Search over biaxial strain in the (001) plane for a chosen Fermi velocity of CuO (P4_2/mmc)

Goal: find the biaxial strain in the (001) plane that brings the Fermi velocity of CuO (P4_2/mmc) to 2.955 ×10⁵ m/s, give or take 0.005 ×10⁵ m/s. Method: PBE, code: CP2K. Calculations can be done at -1.5, -0.75, 0, +0.75 and +1.5 %, and at no other setting.

At 0 % the result is 2.994 ×10⁵ m/s. That is too high, and a single run does not tell us which way to go, so we make a second run at -1.5 %. It gives 2.940 ×10⁵ m/s.

The linear estimate from the two latest results is about -1.08 %. At -0.75 %, the nearest available setting, the result is 2.967 ×10⁵ m/s. The search ends without a match. The target of 2.955 ×10⁵ m/s lies between the results for -1.5 % and -0.75 %, which are neighbouring settings, but neither result is within the tolerance. The closer one is -0.75 %, with 2.967 ×10⁵ m/s. A straight line between the two results reaches the target at about -1.08 %.

All runs from the steps above are gathered here in order of execution.

| strain (%) | mean Fermi velocity (×10⁵ m/s) |
|---|---|
| 0 | 2.994 |
| -1.5 | 2.940 |
| -0.75 | 2.967 |